## A worked search: the maximum zone-centre phonon frequency without LO shift of crystals of space group Immm

In this example we had 9 crystals of space group Immm and wanted to find one with a maximum zone-centre phonon frequency without LO shift of 148.2 cm⁻¹, within 20.0 cm⁻¹. We calculated the maximum zone-centre phonon frequency without LO shift with WC in SIESTA, one candidate at a time.

Before starting, we collected the volume per atom of every candidate from earlier calculations, as shown in the following table.

| candidate | volume per atom (Å³) |
|---|---|
| Hg2PbTeSe2 | 26.4 |
| KNa2Cl3 | 25.3 |
| Ge2SnS3 | 21.2 |
| Sr2PdO3 | 14.9 |
| LuSc2N3 | 11.8 |
| Na3BrCl2 | 23.8 |
| GaIn2N3 | 11.8 |
| MgHg2TeSe2 | 23.8 |
| Sn3TeSe2 | 28.7 |

Our choice was guided by earlier results for crystals of space group Immm. In those, a larger volume per atom had mostly come with a lower maximum zone-centre phonon frequency without LO shift.

1. We began with Ge2SnS3 and obtained a maximum zone-centre phonon frequency without LO shift of 224.8 cm⁻¹.
2. We were above the target. Following the rule of thumb, we tried Na3BrCl2, whose volume per atom of 23.8 Å³ is larger. The result was 196.6 cm⁻¹.
3. A straight line through the last two results gave about 28.3 Å³ for the volume per atom we needed. The closest candidate still available was Sn3TeSe2, at 28.7 Å³, and it gave 128.7 cm⁻¹.

This was the crystal we had been looking for, so the search stopped here.